### A search among crystals of four elements for a chosen density

Among 12 crystals of four elements, we look for a density of 5.339 g/cm³, within 0.200 g/cm³. Calculations with PBEsol in VASP 6.6.1 test the candidates one after another. Each candidate comes with a known mean atomic mass:

\begin{tabular}{lr}
\hline
candidate & mean atomic mass (u) \\
\hline
LaSc2AlO6 (P4/mmm) & 35.2 \\
HfTiSn2O6 (P4/mmm) & 56.0 \\
Sr2TiPbO6 (P4mm) & 52.6 \\
HfTaAl4C5 (R3m) & 47.9 \\
ZnHg2PbTe4 (R3m) & 148.0 \\
TaCo2Ru2Mo (Imm2) & 99.5 \\
ZrZnCu2Se4 (Ama2) & 74.9 \\
In2BSb2P (I-4m2) & 85.8 \\
K2GeSnO4 (C2) & 41.7 \\
MgAl4HgO8 (F-43m) & 32.9 \\
Fe9NiPdPt (Pm) & 71.9 \\
Cs2HfVBr6 (P-3m1) & 97.5 \\
\hline
\end{tabular}

The choice is guided by earlier results. In crystals of four elements, a higher mean atomic mass mostly comes with a higher density.

For HfTaAl4C5, the first candidate, the calculation gives 6.986 g/cm³. Too high. We move to a lower mean atomic mass and pick MgAl4HgO8 (32.9 u). The result is 5.340 g/cm³. This is within the tolerance. It is the crystal we were looking for.